# A search among crystals that contain iodine for a given density

Which of 8 crystals that contain iodine has a density of 4.014 g/cm³, within 0.100 g/cm³? To find out, we calculate the density for one candidate after another with PBE in VASP.

The mean atomic mass is already known for every candidate and is listed below.

\begin{tabular}{lrr}
\hline
candidate & structure & mean atomic mass (u) \\
\hline
NbI7 & Im-3m & 122.7 \\
BaPt4I & P-43m & 174.1 \\
NaI & Cmcm & 74.9 \\
K2IBr & R-3m & 71.2 \\
SrPrI & P4/nmm & 118.5 \\
AgI2 & P6/mmm & 120.6 \\
Ge7I & R-3m & 79.4 \\
CaI & P6/mmm & 83.5 \\
\hline
\end{tabular}

Among crystals that contain iodine, a higher mean atomic mass has mostly gone together with a higher density in earlier results. We use this to choose the next candidate. For BaPt4I, the first candidate, the calculation yields 7.888 g/cm³. Because the result is too high, we choose SrPrI next, whose mean atomic mass of 118.5 u is lower. Its value is 4.022 g/cm³. With this result the search is complete, as this crystal is the one we set out to find.